At which biaxial strain in the (001) plane does the volume per atom of Ba2HfTiO6 (Amm2) reach 14.149 Å³, within 0.040 Å³? I answer this with MACE-MPA-0+D3(BJ) calculations in MACE. Available settings: -2, -1, 0, +1 and +2 %. Calculations at other settings are not possible.

Run one, at -1 %: 13.789 Å³. So far the result is too low. Because stretching a crystal usually gives it more volume, the next run used 0 %. It gives 13.977 Å³. A linear estimate from the two latest runs gives about +0.9 %. The closest setting I can use is +1 %. It gives 14.171 Å³. It matches the target of 14.149 Å³ within the tolerance. Search complete.